### Screening crystals of three elements by band gap

We search 14 crystals of three elements for a band gap of 2.505 eV, within 0.200 eV. Each candidate is calculated in turn with PBE+D2 in Quantum ESPRESSO 7.5. Relaxation of the structures was done earlier with r2SCAN, not with the method used here.

The candidates and their known mean atomic mass are listed here.

| candidate | structure | mean atomic mass (u) |
|---|---|---|
| Y2Si2O7 | C2/m | 31.5 |
| SiGe5N8 | Pm | 35.9 |
| SiGe3O8 | C2/m | 31.2 |
| In2Si2O7 | C2/m | 36.2 |
| TiRu3O8 | Immm | 39.9 |
| SiGeO4 | P2_1/c | 27.5 |
| Ti3V2Ge3 | P6_3/mcm | 57.9 |
| NaSnN | P6_3mc | 51.9 |
| YAlO3 | R32 | 32.8 |
| AgSnN | P6_3mc | 80.2 |
| In2BN3 | P6_3mc | 47.1 |
| Al2BN3 | P6_3mc | 17.8 |
| SiAs2O7 | P6_3/m | 29.0 |
| AlBN2 | Pmc2_1 | 16.5 |

For crystals of three elements, a higher mean atomic mass mostly goes with a smaller band gap. The choice of candidate follows this.

1. Al2BN3 is calculated first. The band gap is 4.419 eV.
2. To bring the value down, a crystal with a higher mean atomic mass is chosen. This is SiGe5N8 (35.9 u), which gives 2.584 eV.

This meets the target of 2.505 eV. The search ends here.